**A crystal with a chosen density of states near the Fermi level among crystals of space group P2/m that contain platinum**

The goal here is to find, among 12 crystals of space group P2/m that contain platinum, one with a density of states near the Fermi level of 0.476 states/eV per atom, within 0.009 states/eV per atom. Candidates were calculated one after another with LDA in SIESTA 5.4.2.

Previous calculations already provide the volume per atom for all candidates. They are collected in the table.

```
candidate	volume per atom (Å³)
PtMoS4	17.256
PtReS4	16.682
PtWSe4	20.755
Cu3PtSn4	18.474
PtSnTe2S2	23.619
Ag3PtSn4	21.456
PtWS4	17.536
Li3PtSn4	20.454
Fe2NiPt	11.807
Au3PtSn4	21.533
AgAuPt2	15.462
PdPtTe2Se2	21.985
```

For crystals of space group P2/m that contain platinum, previous calculations suggest a simple rule: where the volume per atom is larger, the density of states near the Fermi level is mostly lower. The next candidate is picked accordingly.

The first candidate is PtSnTe2S2, whose density of states near the Fermi level comes out at 0.300 states/eV per atom. That is too low, so a crystal with a smaller volume per atom comes next: Li3PtSn4, with a volume per atom of 20.454 Å³. It gives 0.373 states/eV per atom. A straight-line estimate through the last two results lands at a volume per atom of about 15.988 Å³. Since AgAuPt2, at 15.462 Å³, is closest among the rest, it was run next and gave 0.472 states/eV per atom. This crystal meets the target of 0.476 states/eV per atom and is the one we wanted. The search took three runs.